The task is to find a crystal with a maximum zone-centre phonon frequency without LO shift of 706 cm⁻¹ among 11 crystals of space group R-3c. A result within 30 cm⁻¹ counts. We run PBEsol in VASP 6.6.1, one candidate at a time. We already know the mean atomic mass for every candidate. Here it is:

| candidate | mean atomic mass (u) |
|---|---|
| TeO3 | 44 |
| CaCS3 | 30 |
| CdPbO3 | 74 |
| YF3 | 36 |
| Ga2Se3 | 75 |
| CdCO3 | 34 |
| LuBO3 | 47 |
| YScO3 | 36 |
| NaSe3N | 55 |
| ZnSiO3 | 28 |
| MgCO3 | 17 |

Here a rule from crystals of space group R-3c helps. As the mean atomic mass goes up, the maximum zone-centre phonon frequency without LO shift mostly goes down in these crystals. We choose accordingly.

We begin with CaCS3. Its calculated maximum zone-centre phonon frequency without LO shift is 920 cm⁻¹. Since the value exceeds the target, the next candidate should have a higher mean atomic mass. This is TeO3, at 44 u, which yields 797 cm⁻¹. A linear estimate gives a mean atomic mass of about 54 u. We choose NaSe3N, whose mean atomic mass of 55 u is the closest remaining. The calculation gives 690 cm⁻¹. So this is the crystal that matches the target of 706 cm⁻¹. The search ends.